### Finding the right strain along [001] under uniaxial stress for a chosen density in V2ZnO6 (C2/m)

For V2ZnO6 (C2/m), the aim is a density of 4.463 g/cm³, within 0.007 g/cm³. The question is what strain along [001] under uniaxial stress gets there, and r2SCAN calculations in VASP 6.6.1 answer it. The calculations can only be run at a fixed set of settings: -2, -1, 0, +1 and +2 %.

The search opens at +1 %, with a result of 4.398 g/cm³. The result so far is too low, and physics points the way: stretching a crystal usually lowers its density. Moving accordingly to -1 % gives 4.464 g/cm³. That is within the tolerance, so the search ends after two runs. Strictly, interpolation between the runs suggests 4.463 g/cm³ is hit at about -0.97 %.